## Target density for FeAs2 (Pnnm): scan of strain along [100] under uniaxial stress

Which strain along [100] under uniaxial stress gives FeAs2 (Pnnm) a density of 7.634 g/cm³ within 0.010 g/cm³? Runs with PBEsol in VASP 6.6.1 answer this. Calculations can be run at -3, -1.5, 0, +1.5 and +3 % and at no other settings.

At 0 %: 7.744 g/cm³. The result is too high, and stretching a crystal usually lowers its density. The search therefore continues with +3 %, giving 7.629 g/cm³. That matches 7.634 g/cm³ within tolerance, and the search stops here, after two runs.